Target: a band gap of 2.00 eV ± 0.10 eV, among 11 crystals of space group Pm that contain sulfur. Each band gap is calculated individually with mBJ in VASP. The crystal structures were relaxed beforehand with r2SCAN.

The candidates and their known mean atomic masses are listed here.

```
candidate     mean atomic mass (u)
ZnCd2HgS4                     77.4
KNaH2S2                       21.4
Cd4TeSeS2                     90.0
Cd2Hg6Te6SeS                 144.1
Mg3Zn2CdS6                    42.4
Cd4TeSe2S                     95.9
Cd10Te8SeS                   112.8
Zn4TeSeS2                     66.5
ZnHg3SeS3                    105.3
Cd4SeS3                       78.1
Pb4Te2SeS                    149.4
```

Earlier results for crystals of space group Pm that contain sulfur show that those with a higher mean atomic mass mostly have a smaller band gap. This guides the choice of the next candidate.

The search begins with ZnHg3SeS3, whose band gap is 1.08 eV. Below the target, so the search turns to a lower mean atomic mass. ZnCd2HgS4, at 77.4 u, yields 1.95 eV. This crystal matches the target of 2.00 eV, and the search ends after two runs.